Here 12 crystals that contain fluorine are screened for a maximum zone-centre phonon frequency without LO shift of 216.26 cm⁻¹, with a tolerance of 20.00 cm⁻¹, by calculating one candidate after the other with PET-MAD-S 1.6 in UPET.

From earlier calculations, the mean nearest-neighbour distance of each candidate is already known:

| candidate | structure | mean nearest-neighbour distance (Å) |
|---|---|---|
| BaSrF4 | Pmn2_1 | 2.52 |
| HfGaP2F | P-6m2 | 2.32 |
| Ba2Zr2N3F3 | P4mm | 2.24 |
| Na2ScInF6 | Fm-3m | 2.29 |
| KF | rock salt | 2.66 |
| Sc2Cl3F3 | P-6m2 | 2.30 |
| Al4N3F3 | C2 | 1.86 |
| MgCuH3F | Amm2 | 1.77 |
| KAgSnF6 | F-43m | 2.15 |
| RbMgF3 | cubic perovskite | 2.20 |
| LiPbF3 | cubic perovskite | 2.10 |
| HfNF | half-Heusler | 2.22 |

Earlier results for crystals that contain fluorine show that those with a larger mean nearest-neighbour distance mostly have a lower maximum zone-centre phonon frequency without LO shift, which helps guide the choice of the next candidate. Starting with Sc2Cl3F3, the calculation gives 418.14 cm⁻¹. The result is too high, so a crystal whose mean nearest-neighbour distance is larger comes next. That is BaSrF4 (2.52 Å), which gives 358.68 cm⁻¹. Being too high, this calls for a candidate with a mean nearest-neighbour distance that is larger. KF, at 2.66 Å, gives 202.74 cm⁻¹. This is the one we were after, which ends the search after three runs.